The strain along [001] under uniaxial stress at which AlCu (P-1) reaches a given density

To find the strain along [001] under uniaxial stress at which AlCu (P-1) has a density of 5.278 g/cm³ (within 0.005 g/cm³), calculations were run with PBE using SIESTA 5.4.2. The settings covered by the runs are -2, -1, 0, +1 and +2 %. No other settings can be checked with this data.

The first run, at 0 %, gives 5.330 g/cm³. So far the value is too high. It is known that stretching a crystal usually lowers its density. This points to +1 % as the next setting, and the run there gives 5.303 g/cm³. Following a straight line through the two most recent runs, the target would be met at roughly +1.9 %. At +2 %, the nearest setting, the result is 5.277 g/cm³. The result is within the tolerance, so the search stops here.

The table below lists all of the runs described above, in the order in which they were made.

| strain (%) | density (g/cm³) |
|---|---|
| 0 | 5.330 |
| 1 | 5.303 |
| 2 | 5.277 |